We search for the biaxial strain in the (0001) plane that brings the volume per atom of ReMoSn2S8 (P3m1) to 18.81 Å³ within 0.07 Å³, using PBE+D3(BJ) in VASP 6.6.1. We can run calculations only at -3, -2, -1 and 0 %.

At 0 %, the first run yields 19.58 Å³. The current result is too high, and stretching a crystal usually gives it more volume. The search therefore tries -2 % next and obtains 18.94 Å³. The step helps but does not reach the target. The next run, at -3 %, gives 18.61 Å³. The search ends without a match. Settings -3 % and -2 % are neighbours and bracket the target of 18.81 Å³, yet both results fall outside the tolerance. Setting -2 % comes closest with 18.94 Å³. Linear interpolation between the two places the target at about -2.4 %.